Which of 12 single layers has an electron affinity of 3.518 eV, within 0.080 eV? We compute the electron affinity one candidate at a time with MS2 in GPAW. The geometries come from an earlier PBEsol relaxation. From earlier calculations, the candidates have the following band gaps:

| candidate | band gap (eV) |
|---|---|
| GeO | 2.398 |
| CrSiTe3 | 0.625 |
| MgHgCl4 | 3.322 |
| SnO | 3.193 |
| SnSe | 0.821 |
| ZrSeS | 0.906 |
| PbSe | 1.286 |
| CrGeTe3 | 0.341 |
| Zr4Se3S5 | 0.959 |
| ZrPtSe4 | 0.330 |
| MoS2 | 1.795 |
| TiIN | 0.157 |

The choice is guided by earlier results for single layers: where the band gap is larger, the electron affinity is mostly smaller.

Starting with Zr4Se3S5, the electron affinity comes out as 5.236 eV. Since the value is too high, we pick SnO with its larger band gap (3.193 eV) and obtain 2.564 eV. A straight line through the last two results puts the target at a band gap of about 2.395 eV. Closest among those left is GeO (2.398 eV), which gives 3.465 eV. The result is within tolerance, so this is the crystal sought, and the search ends after three runs.